Tuning the volume per atom of PtIrSi2 (Pmn2_1) by biaxial strain in the (001) plane

The question is at which biaxial strain in the (001) plane the volume per atom of PtIrSi2 (Pmn2_1) comes to 14.725 Å³ to within 0.030 Å³. It is answered by calculations with PET-OMat-S in UPET. Calculations can be carried out at the following settings only: -2, -1, 0, +1 and +2 %.

First setting: 0 %. Result: 14.888 Å³. The current result is too high. It is known that stretching a crystal usually gives it more volume, so the search moves to −1 %, where the value is 14.720 Å³. The result agrees with the target of 14.725 Å³ to within the tolerance, so the search is complete after two runs. Interpolation between runs: exactly 14.725 Å³ at about −0.97 %.